For MoB (Cmcm), the transverse strain is to be brought to −0.23 %, within 0.05 %, by choice of strain along [010] under uniaxial stress. Each run is a calculation with PBEsol in GPAW 26.7.0. Admissible settings: -1.6, -0.8, +0.8 and +1.6 %. No intermediate values can be computed.

The search begins at −0.8 %, where the value is 0.23 %. The current result is too high. It is known that a crystal that is stretched in one direction usually shrinks across it. The search therefore moves to +1.6 %, which yields −0.45 %. A line through the last two points meets the target at about +0.82 %. The run at +0.8 %, the nearest setting, yields −0.23 %. The tolerance is met, so no further run is needed.